We want to find the biaxial strain in the (0001) plane at which SiC (P6_3mc) has a density of 3.22 g/cm³, give or take 0.01 g/cm³. The runs use PET-MAD-S 1.6 in UPET 0.3.1. Only the settings 0, +1, +2 and +3 % can be computed, and the search is restricted to these values.

The search begins at +3 %, with a result of 3.05 g/cm³. The result so far is too low, and stretching a crystal usually lowers its density. On that basis the search continues with +1 %, which returns 3.16 g/cm³. A straight line through the last two runs reaches the target at about -0.1 %. The nearest available setting is 0 %, which gives 3.22 g/cm³. This meets the target of 3.22 g/cm³ within the tolerance, so no further runs are needed.